Problem: at which thickness of a film with (10-10) faces does the minimum direct gap of CdS (wurtzite) reach 1.61 eV, within 0.02 eV? Calculations with PBE in the unnamed plane-wave code answer this. The set of settings for which results can be obtained is limited to 7.3, 10.9, 14.5 and 18.1 Å.

First run: 18.1 Å, result 1.30 eV.

The first run, made at the end of the available range, gave too low a value. This leaves the settings on one side only. Of these, 14.5 Å is next, and it yields 1.36 eV.

The last step went the right way but not far enough, so the next run is at 7.3 Å, further on. It gives 1.61 eV.

This meets the target 1.61 eV within the tolerance. The search ends, having taken three runs.